### SrTa2Bi2O9 (I4/mmm): finding the pressure that gives the wanted mean nearest-neighbour distance

For SrTa2Bi2O9 (I4/mmm), which pressure gives a mean nearest-neighbour distance of 2.107 Å? A result within 0.001 Å counts. We find out with PET-OMat-S in UPET 0.3.1. The calculations can be done at 0, 2, 4 and 6 GPa. No other settings are available.

The first try is at 2 GPa, and it gives 2.118 Å. The last value was too high. Since pressure usually brings the atoms closer together, the right move is toward 4 GPa. The result there is 2.111 Å. A straight line through the last two runs reaches the target at about 5.1 GPa. The nearest available setting is 6 GPa. It gives 2.105 Å. The settings 4 GPa and 6 GPa are neighbours, and the target of 2.107 Å lies between their results. Neither result is within the tolerance, though. The closest is 6 GPa, with 2.105 Å. A straight line between the two results reaches the target at about 5.3 GPa.